**Pressure needed for H2SeC6S2I2 (P-1) to reach a target volume per atom**

The objective was a volume per atom of 14.7 Å³ (tolerance 0.2 Å³) for H2SeC6S2I2 (P-1), adjusted through the pressure. Runs were done in the unnamed code with rVV10. Only the settings 0, 2, 4, 6 and 8 GPa were available for runs.

Run one was done at 0 GPa and gave 17.8 Å³. It was known that pressure lowers the volume per atom. As the current value was too high, the search moved to 4 GPa, which gave 15.5 Å³.

The last two runs, joined by a straight line, indicated about 5.4 GPa. At 6 GPa, the closest available, the result was 14.8 Å³. That value lay within the tolerance, and the search was closed.

The runs described above are listed below in the order in which they were carried out.

\begin{tabular}{lr}
\hline
pressure (GPa) & volume per atom (Å³) \\
\hline
0 & 17.8 \\
4 & 15.5 \\
6 & 14.8 \\
\hline
\end{tabular}